Problem: which of 13 crystals that contain niobium has a density of states near the Fermi level of 0.334 states/eV per atom, to within 0.040 states/eV per atom? We calculate the density of states near the Fermi level with PBE in VASP, one candidate at a time.

Before starting, it helps to collect what earlier calculations tell us about the volume per atom of each candidate:

\begin{tabular}{lr}
\hline
candidate & volume per atom (Å³) \\
\hline
TiNbCoRu (P4mm) & 14.6 \\
MgHf2Nb (Pmm2) & 21.1 \\
Ti5Nb (Pmmm) & 17.4 \\
Li2NbZnO4 (P-6m2) & 11.3 \\
TaNb2WSi4 (R3m) & 16.8 \\
Nb4PC2S (P-6m2) & 13.7 \\
Zr2NbN3 (Immm) & 11.7 \\
Nb2WCN2 (P3m1) & 10.8 \\
TaNb4P5 (R-3m) & 16.3 \\
TaNb3C2N2 (R-3m) & 11.0 \\
TaNbCo6 (P-6m2) & 12.0 \\
Ti2Nb2Co5Ni (P4/mmm) & 13.2 \\
NbMoSe4 (Cmmm) & 22.6 \\
\hline
\end{tabular}

Among crystals that contain niobium, a larger volume per atom has so far mostly gone with a higher density of states near the Fermi level. This guides the choice of the next candidate.

Our first candidate, TaNb2WSi4, gives 0.508 states/eV per atom. That is too high, so the next candidate has a smaller volume per atom: TiNbCoRu, with 14.6 Å³. It gives 0.724 states/eV per atom. This is a step in the wrong direction: TiNbCoRu moved away from the target even though the volume per atom suggested otherwise. We carry on. As the last result is too high, we pick Li2NbZnO4, whose volume per atom of 11.3 Å³ is smaller, and find 0.056 states/eV per atom. From the last two results, a linear estimate gives a volume per atom of about 12.7 Å³. Among the crystals not yet calculated, Ti2Nb2Co5Ni is closest with 13.2 Å³. Its result is 1.078 states/eV per atom. Drawing a straight line through the last two results, we expect the target at a volume per atom of roughly 11.8 Å³. We take Zr2NbN3 (11.7 Å³) and obtain 0.359 states/eV per atom. That makes it the crystal we set out to find.